**Finding the biaxial strain in the (0001) plane at which Cs2Pb2Br3Cl3 (R-3m) reaches a given density**

Aim: find the biaxial strain in the (0001) plane at which Cs2Pb2Br3Cl3 (R-3m) has a density of 4.487 g/cm³ (tolerance 0.004 g/cm³). Method: PBEsol, run in GPAW. Calculations are limited to the settings -1, 0, +1 and +2 %.

At -1 % the result is 4.540 g/cm³. +1 % next, because the value is too high and stretching a crystal usually lowers its density. Result: 4.485 g/cm³.

That meets the target of 4.487 g/cm³ within tolerance. No further runs needed. By interpolation between the runs, the setting for exactly 4.487 g/cm³ is about +0.93 %.